A search among crystals with the half-Heusler structure that contain antimony for a chosen elastic constant C12

We search 10 crystals with the half-Heusler structure that contain antimony for a crystal whose elastic constant C12 is 63 GPa to within 3 GPa. Each candidate is calculated separately with PBEsol, using Quantum ESPRESSO 7.5.

The formation energy of each candidate is known from earlier calculations and is listed in the table below.

```
candidate  formation energy (eV/atom)
LaPtSb                        -1.1366
VOsSb                         -0.0291
NaSrSb                        -0.7824
TiIrSb                        -0.7882
YPtSb                         -1.2266
ZrCoSb                        -0.8127
ScPtSb                        -1.1837
NbRuSb                        -0.4074
ZrIrSb                        -0.9553
HfIrSb                        -0.9105
```

The choice is guided by earlier results for crystals with the half-Heusler structure that contain antimony, in which a higher formation energy mostly goes with a higher elastic constant C12.

The first candidate is NbRuSb, and its elastic constant C12 comes out as 137 GPa. The value is too high. LaPtSb, whose formation energy is lower at -1.1366 eV/atom, comes next and gives 62 GPa. This crystal meets the target within the tolerance, and no further candidates need to be checked.